Which of the 8 crystals of space group P-6m2 that contain phosphorus has a density of 2.908 g/cm³, give or take 0.060 g/cm³? I checked one candidate at a time with PBE calculations in VASP 6.6.1. For guidance I had the mean atomic mass of all candidates already, as in this table.

| candidate | mean atomic mass (u) |
|---|---|
| Si5P | 28.57 |
| Sc2BP3 | 32.27 |
| Sc2AlP3 | 34.97 |
| ScAlSbP3 | 47.77 |
| Si4PI | 45.04 |
| Al3P2 | 28.58 |
| Al3BP2 | 25.62 |
| Sc2GaP3 | 42.09 |

For crystals of space group P-6m2 that contain phosphorus, previous results suggest that the mean atomic mass and the density mostly rise together. Candidates with a higher mean atomic mass should therefore have a higher density, and I chose on that basis.

Starting with Sc2BP3, I got a density of 2.299 g/cm³.

The value was below the target. Going to a higher mean atomic mass meant Sc2GaP3, at 42.09 u, which gave 3.942 g/cm³.

Drawing a straight line through the last two points suggests a mean atomic mass of roughly 35.91 u. The closest remaining candidate is Sc2AlP3, at 34.97 u, which gave 3.337 g/cm³.

The search has come to an end without a match. Going by the results so far and the rule that guided the search, the crystal we want should have a mean atomic mass between 32.27 u and 34.97 u, but none of the untried candidates falls in that range. The closest I got was Sc2AlP3, at 3.337 g/cm³.